## The effective electron mass of crystals of space group Cm and the choice of a crystal

We now seek, among 12 crystals of space group Cm, a crystal with an effective electron mass of 0.187 mₑ, allowing 0.007 mₑ. The effective electron mass is obtained with HSE06 in the unnamed code for one candidate after another.

For each candidate, the band gap is already known from previous calculations, and the table below gathers them.

```
candidate    band gap (eV)
Cu2HgSiSe3S          1.145
Zn3HgSe4             1.471
ZnCd3Hg2O6           1.466
ZnAg2SnSe3S          0.812
ZnAlCuSe3            1.740
ZnHg3Se4             0.339
ZnInCuSe3            0.962
Zn3CdHg2O6           1.809
Cu2HgSiSeS3          1.464
ScZnCuSe3            2.237
ZnCd2HgSe4           1.131
Mg2Cd2TeS3           1.837
```

The choice is guided by what earlier results show for crystals of space group Cm: a larger band gap usually comes with a larger effective electron mass. For Zn3CdHg2O6, the first candidate, the calculation gives an effective electron mass of 0.256 mₑ. To bring the value down, we move to a smaller band gap and take Cu2HgSiSeS3, at 1.464 eV. The calculation gives 0.187 mₑ. Cu2HgSiSeS3 meets the target with 0.187 mₑ, after two runs.